We search 11 crystals of space group C2/m for an effective electron mass of 0.54 mₑ, within 0.01 mₑ, with one LDA calculation in SIESTA 5.4.2 per candidate. Structural relaxation was carried out beforehand with r2SCAN.

From earlier calculations, the candidates have the following band gaps.

| candidate | band gap (eV) |
|---|---|
| YSc2InN4 | 0.811 |
| ZnH8Br2N4 | 4.286 |
| Sc3GaN4 | 0.456 |
| Ga4GeO8 | 2.132 |
| Mg3ZnS4 | 1.573 |
| Ga2O3 | 2.101 |
| Y2Hf2O7 | 4.285 |
| Mg2TaN3 | 1.085 |
| Al4GeO8 | 3.863 |
| Y2Si2O7 | 4.717 |
| Mg3Zn2O5 | 2.869 |

Earlier results for crystals of space group C2/m show that those with a larger band gap mostly have a larger effective electron mass, which guides the choice.

We start with Mg3ZnS4, whose effective electron mass comes out as 0.31 mₑ.

The value falls short of the target, so Y2Si2O7, with a larger band gap of 4.717 eV, comes next and gives 0.54 mₑ.

This is the crystal sought, and the search ends.